Adjusting the pressure to give GeSb2Se4 (I-4m2) a chosen lattice parameter c

The question here is at which pressure the lattice parameter c of GeSb2Se4 (I-4m2) reaches 10.99 Å, within 0.01 Å. Calculations with PET-OMAD-S in UPET answer it. Keep in mind that we can only run the calculations at 0, 0.5, 1 and 1.5 GPa, so the answer has to be one of those settings.

The first run, at 0 GPa, gives 11.06 Å.

The current result is too high, and pressure usually shortens the lattice parameters. Putting those two together, the next setting to try was 1 GPa. It gave 10.99 Å.

Since this is within the tolerance, the search is finished, with two runs in total.